**Selection by electronic permittivity among crystals of space group R-3m**

PBEsol calculations in VASP, one candidate at a time, seek an electronic permittivity of 3.3 (within 0.2) among 9 crystals of space group R-3m.

The table lists the band gap of each candidate, as obtained in earlier calculations.

<table>
<tr><th>candidate</th><th>band gap (eV)</th></tr>
<tr><td>Cs2BrCl</td><td>4.50</td></tr>
<tr><td>Ca2PCl</td><td>1.33</td></tr>
<tr><td>NaLuS2</td><td>2.08</td></tr>
<tr><td>Al4C3</td><td>1.24</td></tr>
<tr><td>Cs2CdS2O6</td><td>3.29</td></tr>
<tr><td>NaYF4</td><td>6.78</td></tr>
<tr><td>Mg2TeSe</td><td>0.46</td></tr>
<tr><td>Hf2AgN3</td><td>1.63</td></tr>
<tr><td>MgCdS2</td><td>1.33</td></tr>
</table>

In earlier results for crystals of space group R-3m, the electronic permittivity is mostly lower where the band gap is larger. Candidates are chosen accordingly. Starting with Cs2BrCl gives 2.6. To bring the value up, Cs2CdS2O6 with a smaller band gap (3.29 eV) is calculated next: 3.2. This crystal meets the target 3.3 within the tolerance and ends the search after two runs.